We calculate the longitudinal speed of sound of 11 crystals that contain aluminium one by one with PET-OMat-S in UPET until one lands within 0.200 km/s of 4.421 km/s. We have the mean atomic mass for all candidates in advance, as listed here.

| candidate | structure | mean atomic mass (u) |
|---|---|---|
| Sc2AlN3 | Immm | 26 |
| LiAlS2 | P3m1 | 25 |
| Ba2TaAlO6 | P4/mmm | 58 |
| Al3GaSb4 | P-43m | 80 |
| BaSrTaAlO6 | F-43m | 53 |
| AlGa3Sb4 | P-43m | 90 |
| AlIn5As6 | Pmm2 | 88 |
| GaAlAs2 | P4/mmm | 62 |
| AlMoC2 | P-6m2 | 37 |
| Al3Ga3Sb4As2 | Pmm2 | 77 |
| AlN | zinc blende | 20 |

Earlier results for crystals that contain aluminium show that a higher mean atomic mass mostly goes with a lower longitudinal speed of sound. This guides the choice of the next candidate.

We start with GaAlAs2, which gives 4.731 km/s. To bring the value down, we pick a crystal with a higher mean atomic mass, Al3Ga3Sb4As2 at 77 u. It gives 4.484 km/s. That result matches the target within the tolerance, and this crystal is the one the search looks for.